Our aim was to identify, among 12 crystals that contain manganese, a crystal with a bulk modulus of 29.81 GPa to within 6.00 GPa. Each candidate's bulk modulus was calculated in turn with PET-OMat-S in UPET. Previous calculations provide the volume per atom for all candidates, which are summarised in the table that follows.

```
candidate    structure  volume per atom (Å³)
Mn3RuS8            R-3                 13.97
MnCoNi2B2         Fmm2                  8.84
Mn2Co5Pt        P4/mmm                 11.40
Mn4Co2SiSn       P-4m2                 12.27
La4Mn3FeSi4      I-42m                 20.77
ZrMn2SnO6           R3                 12.43
MnIr5             Cmmm                 14.13
Ti8Mn4Be3Os      Pm-3m                 13.33
Mn3Co3Pt2         P4mm                 13.16
MnCoB2           I-4m2                  8.03
Mn3Rh3Sn2         P4mm                 15.50
HfMn6Ga6        P6/mmm                 14.19
```

The selection was guided by the trend seen earlier for crystals that contain manganese, in which a larger volume per atom mostly comes with a lower bulk modulus. For Ti8Mn4Be3Os, the first candidate, the bulk modulus turned out to be 154.90 GPa. This is too high, so we turned next to a crystal with a larger volume per atom, namely Mn3Rh3Sn2, whose volume per atom is 15.50 Å³. It gave 96.50 GPa. The result was too high. We therefore chose a candidate with a larger volume per atom, La4Mn3FeSi4 with 20.77 Å³, and obtained 25.69 GPa. This is the crystal that was sought, so the search ended here after three runs.